For ZnHg7Te5Se3 (R3m), the question is which biaxial strain in the (0001) plane yields a density of 7.520 g/cm³ within 0.010 g/cm³. Calculations with PBEsol, carried out in VASP 6.6.1, provide the answer. No settings other than 0, +0.75, +1.5 and +2.25 % were considered in the runs.

The first run, at 0 %, gives 7.691 g/cm³.

The current value is too high, and the physics offers a clear guide here: stretching a crystal usually lowers its density. Following this, the search turns to +0.75 %, where the value is 7.624 g/cm³.

A straight line through the last two runs reaches the target at about +1.91 %. The nearest available setting is +2.25 %, which gives 7.491 g/cm³.

With the target between the values at +0.75 % and +2.25 %, a run at the intermediate setting +1.5 % follows. It yields 7.556 g/cm³.

Between the adjacent settings +1.5 % and +2.25 %, the results enclose the target of 7.520 g/cm³, but each lies outside the tolerance, so no setting qualifies. The closest result, 7.491 g/cm³, comes from +2.25 %. A linear estimate puts the crossing at about +1.92 %.